**Selection among crystals of space group P2_1/m by formation energy**

Among 10 crystals of space group P2_1/m, one with a formation energy of −0.491 eV/atom, within 0.070 eV/atom, was searched for by calculating candidates one by one with rev-vdW-DF2 in VASP 6.6.1. Below, the candidates are listed together with their mean nearest-neighbour distance, taken from earlier calculations.

| candidate | mean nearest-neighbour distance (Å) |
|---|---|
| Ge3SO6 | 1.72 |
| ReWSe4 | 2.53 |
| MgSnO2 | 2.04 |
| Ca3SO6 | 1.87 |
| MoSnO5 | 1.88 |
| Sn3S2 | 2.70 |
| SnBiSbTe4 | 3.07 |
| MoSe2 | 2.55 |
| Hg2SeS | 2.45 |
| TiTe3 | 2.83 |

Earlier results for crystals of space group P2_1/m show that those with a larger mean nearest-neighbour distance mostly have a higher formation energy, and this trend guided the choice of candidates.

1. We began with Ge3SO6, whose formation energy comes out as −1.335 eV/atom.
2. Being too low, the value calls for a larger mean nearest-neighbour distance. For MgSnO2, with 2.04 Å, the result is −1.995 eV/atom.
3. Against the expected trend, MgSnO2 moved the result further from the target. Since the mean nearest-neighbour distance does not account for everything, we continued. Next, TiTe3 was chosen for its larger mean nearest-neighbour distance of 2.83 Å, since the previous value was too low. It yields −0.512 eV/atom.

With this result within the tolerance, the crystal meets the target of −0.491 eV/atom, and no further candidates were examined.